AgMo (Cmmm): dependence of the mean nearest-neighbour distance on biaxial strain in the (100) plane

The aim is to find the biaxial strain in the (100) plane at which the mean nearest-neighbour distance of AgMo (Cmmm) equals 2.6525 Å to within 0.0004 Å. Calculations were performed with r2SCAN in VASP. Calculations are available only at -2.4, -1.6, -0.8 and 0 %.

The initial calculation at 0 % yields 2.6439 Å.

An end setting was used first and its value is too low. Only one side is left to search, and -1.6 % comes next, with 2.6489 Å.

A linear estimate based on the last two runs gives about -2.75 %. Of the available settings, -2.4 % is closest. It yields 2.6527 Å.

This meets the target within the tolerance, so the search terminates.